Among 12 films that contain tantalum, we look for one whose density of states near the Fermi level comes to 0.526 states/eV per atom, allowing 0.030 states/eV per atom. The density of states near the Fermi level is obtained with PBE in VASP 6.6.1, candidate by candidate. As a starting point, the mean nearest-neighbour distance of each candidate is taken from earlier calculations and shown in the table.

```
candidate      crystal structure                     film  mean nearest-neighbour distance (Å)
Ta2Mo(001)                  Fmmm                    6.8 Å                                 2.71
TaMoN2(11-20)           P6_3/mmc                    4.4 Å                                 2.09
Ta3WO8(010)                 Cmmm                   10.6 Å                                 1.99
TaRuN(100)                P4/nmm                    6.0 Å                                 2.11
TaNi3(100)                  Pmmn                    6.4 Å                                 2.51
TaSi2(100)                I4/mmm                    9.8 Å                                 2.61
TaVO4(010)                  Cmmm                   13.5 Å                                 1.97
TaC(110)               rock salt                   14.3 Å                                 2.19
Ti4Ta(10-10)                   –  13 Å, Ta at the surface                                 2.81
TaNbN2(010)                    –   12 Å, N at the surface                                 2.03
TaNb3Ru4(010)               Cmmm                   12.0 Å                                 2.64
HfTaNbC3(001)                  –  10 Å, Nb at the surface                                 2.21
```

Among films that contain tantalum, a larger mean nearest-neighbour distance has mostly gone together with a higher density of states near the Fermi level in earlier results, and the search makes use of this.

For TaMoN2(11-20), the first candidate, the calculation gives 0.805 states/eV per atom. Being too high, the value points to a smaller mean nearest-neighbour distance. Accordingly, TaVO4(010) (1.97 Å) is calculated next, giving 0.541 states/eV per atom. This crystal is the one sought, and the search ends after two runs.